# Which of the crystals of four elements has the wanted band gap

The candidates are 14 crystals of four elements. The goal is a band gap of 3.9 eV, within 0.2 eV. We calculate the band gap of one candidate after another, with mTASK in VASP 6.6.1. The geometries used here were relaxed with another method, HSE06.

The candidates and their known mean atomic mass are listed here.

```json
[
  {"candidate": "MgMnW2O8", "structure": "P2", "mean atomic mass (u)": 47.9},
  {"candidate": "NaLiCO3", "structure": "P6_3/mmc", "mean atomic mass (u)": 15.0},
  {"candidate": "MgGeAsP", "structure": "I2_12_12_1", "mean atomic mass (u)": 50.7},
  {"candidate": "Cd4HgTe4Se", "structure": "Imm2", "mean atomic mass (u)": 124.0},
  {"candidate": "Ga2CuAgSe4", "structure": "I-4", "mean atomic mass (u)": 78.3},
  {"candidate": "AlAuHg2S4", "structure": "I-42m", "mean atomic mass (u)": 94.2},
  {"candidate": "Cu4SiGeS6", "structure": "P1", "mean atomic mass (u)": 45.6},
  {"candidate": "Cu2ZnSnS4", "structure": "I-4", "mean atomic mass (u)": 54.9},
  {"candidate": "InAu2BS4", "structure": "I-4", "mean atomic mass (u)": 81.0},
  {"candidate": "SrZrAl2O6", "structure": "R32", "mean atomic mass (u)": 32.9},
  {"candidate": "MgMnW2O8", "structure": "P-1", "mean atomic mass (u)": 47.9},
  {"candidate": "Mg2GaAgS4", "structure": "I-42m", "mean atomic mass (u)": 44.3},
  {"candidate": "CsRb3Pb4Br12", "structure": "Im-3m", "mean atomic mass (u)": 108.8},
  {"candidate": "ScTaPb2O6", "structure": "I4/m", "mean atomic mass (u)": 73.6}
]
```

The rule for crystals of four elements is simple. A higher mean atomic mass mostly comes with a smaller band gap. So mean atomic mass guides the search.

Start with Cu2ZnSnS4. The result is 1.1 eV.

The result is below the target. We pick a crystal with a lower mean atomic mass. This is SrZrAl2O6, at 32.9 u. It gives 4.8 eV.

A linear estimate from the last two results gives a mean atomic mass of about 38.3 u. The closest remaining candidate is Mg2GaAgS4 (44.3 u). Its result is 3.9 eV.

So this is the crystal we wanted. It meets 3.9 eV.